The task is to find the biaxial strain in the (0001) plane at which ScAl3O6 (P-3m1) has a minimum direct gap of 4.32 eV, within 0.02 eV. The calculations are carried out with PBEsol in VASP. The set of available settings is limited to -3, -2, -1 and 0 %.

A first run at 0 % yields 4.20 eV.

At the extreme setting the value is too low. With no setting further out to try, the search has to continue on the opposite side, and -2 % is the next candidate. Its result is 4.43 eV.

A straight line through the last two runs reaches the target at about -1.0 %. The nearest available setting is -1 %, which gives 4.32 eV.

As this falls within the tolerance, we stop the search, having made three runs in total.